**Finding the pressure that gives WS3 (P-42_1m) a chosen band gap**

We want to find the pressure at which WS3 (P-42_1m) has a band gap of 0.27 eV, give or take 0.02 eV. To do so, we run calculations with PBE+D3(BJ) in GPAW 26.7.0. It helps to keep in mind that the calculations cover just 0, 0.5, 1 and 2 GPa, and nothing beyond these settings.

The search opens at 0 GPa, with a result of 0.64 eV. The first run already used a setting at one end of the available range, and its result came out too high. That leaves only settings on one side to try, so the next run uses 1 GPa. It gives 0.45 eV.

Drawing a straight line through the two most recent results points to about 1.95 GPa. We take the closest setting, 2 GPa, and get 0.28 eV. That result lies within the tolerance, and the search ends here, after three runs.